# Crystals of two elements: screening by band gap

The question considered here is which of 12 crystals of two elements has a band gap of 6.6 eV, within 0.2 eV. The band gap is calculated for one candidate at a time with PBEsol+D3 in GPAW. Before these calculations, the structures were relaxed with a different method, r2SCAN+D3(BJ).

The following table gives the mean atomic mass of every candidate, which is available beforehand:

```
candidate    structure  mean atomic mass (u)
BeSe             P-3m1                    44
BeCl2             Ibam                    27
SnSe2             Ibam                    92
AsI3               R-3                   114
BeS              P-3m1                    21
SnS2         CdI2 type                    61
InTe             P-6m2                   121
BiSe2             C2/m                   122
GaTe              C2/m                    99
InSe          P6_3/mmc                    97
BiTe2             C2/m                   155
AsS        zinc blende                    53
```

Within crystals of two elements, earlier calculations show that a smaller band gap mostly accompanies a higher mean atomic mass. Candidates are chosen with this in mind.

The first candidate is BiTe2, for which the band gap comes out as 0.3 eV.

This is too low, so a crystal with a lower mean atomic mass is taken next: BeCl2, whose mean atomic mass is 27 u. It gives 6.5 eV.

This crystal is the one sought, and the search concludes after two runs.